Search of crystals with the fluorite structure for a crystal of given density of states near the Fermi level

The aim is to find, among 13 crystals with the fluorite structure, a crystal with a density of states near the Fermi level of 0.452 states/eV per atom, to within 0.040 states/eV per atom. Each candidate is calculated in turn with r2SCAN in GPAW.

The table below lists the mean nearest-neighbour distance of every candidate, taken from earlier calculations.

| candidate | mean nearest-neighbour distance (Å) |
|---|---|
| LuH2 | 2.16 |
| CoCu2 | 2.39 |
| SbO2 | 2.27 |
| LuI2 | 3.22 |
| MgH2 | 2.05 |
| MnSi2 | 2.40 |
| GeO2 | 2.05 |
| PtW2 | 2.62 |
| NbAl2 | 2.70 |
| ZnGa2 | 2.60 |
| YH2 | 2.25 |
| PtSn2 | 2.81 |
| NiPt2 | 2.48 |

Among crystals with the fluorite structure, a larger mean nearest-neighbour distance has mostly gone with a higher density of states near the Fermi level in earlier results. This guides which candidate I try next.

I start with MgH2, which gives 0.056 states/eV per atom. That is too low, so I turn to a crystal with a larger mean nearest-neighbour distance: CoCu2, at 2.39 Å. It gives 0.397 states/eV per atom. Since the value falls short, I move to a larger mean nearest-neighbour distance and choose NiPt2 (2.48 Å). The result is 0.654 states/eV per atom. Fitting a straight line to the last two results gives a mean nearest-neighbour distance of about 2.41 Å. The nearest candidate left is MnSi2, at 2.40 Å, which gives 0.458 states/eV per atom. The result is close enough to 0.452 states/eV per atom. I take this crystal as the answer.